The search is for a crystal among 12 crystals of three elements whose Fermi velocity is 9.4 ×10⁵ m/s, within 0.2 ×10⁵ m/s. Candidates are calculated one at a time with PBEsol in Quantum ESPRESSO 7.5. The crystal structures had been relaxed beforehand with LDA. The mean atomic mass of each candidate is already known and is listed below.

```
candidate,structure,mean atomic mass (u)
GaCuSe2,P4/mmm,72.80
WMoN2,Pmm2,76.95
Al2NiRu,P4/mmm,53.43
TiMoN2,P-3m1,42.96
InAuSn2,P-3m1,137.30
Al2CoRu,P4/mmm,53.49
ZrMoN2,P-3m1,53.80
Al2CuRu,P4/mmm,54.64
HfMoN2,P-3m1,75.61
NbWB2,Amm2,74.59
ZnCoO2,P3m1,39.08
Ga2NiRu,P4/mmm,74.80
```

The choice of candidates rests on earlier results for crystals of three elements: in these, a higher mean atomic mass usually comes with a higher Fermi velocity.

For WMoN2, the first candidate, the calculated Fermi velocity is 5.7 ×10⁵ m/s. Too low a result calls for a higher mean atomic mass. The choice falls on InAuSn2, whose mean atomic mass is 137.30 u, and it gives 9.4 ×10⁵ m/s. This crystal meets the target, and the search ends after two runs.